### Target lattice parameter b for ScAlGaInO6 (Cm): scan of pressure

At which pressure does the lattice parameter b of ScAlGaInO6 (Cm) reach 3.183 Å within 0.003 Å? Determined by calculations with PBE in Quantum ESPRESSO. Runs are possible only at 0, 2.5, 5 and 7.5 GPa.

At 0 GPa the value is 3.220 Å.

2.5 GPa comes next, because the value is too high and pressure usually shortens the lattice parameters. It yields 3.203 Å.

The last two runs, joined by a straight line, put the target near 5.4 GPa. At 5 GPa, the closest setting available: 3.188 Å.

The step helped but not enough. Continuing to 7.5 GPa gives 3.175 Å.

No setting meets the target of 3.183 Å. The neighbouring settings 5 GPa and 7.5 GPa bracket it, but neither is within tolerance. Closest is 5 GPa with 3.188 Å. A linear interpolation reaches the target at about 6.0 GPa.